Here the goal is a density of 2.877 g/cm³ for Si2GeO6 (C222), within 0.004 g/cm³, and the setting to vary is biaxial strain in the (001) plane. All runs use LDA in VASP. As for the grid, it covers -2, -1, 0, +1 and +2 % and nothing in between, since no other settings could be run.

The first run, at −2 %, gives 2.926 g/cm³. Given that stretching a crystal usually lowers its density and that the result is too high, 0 % is next. That run returned 2.880 g/cm³. Close enough: the result is within tolerance, and two runs were needed in total.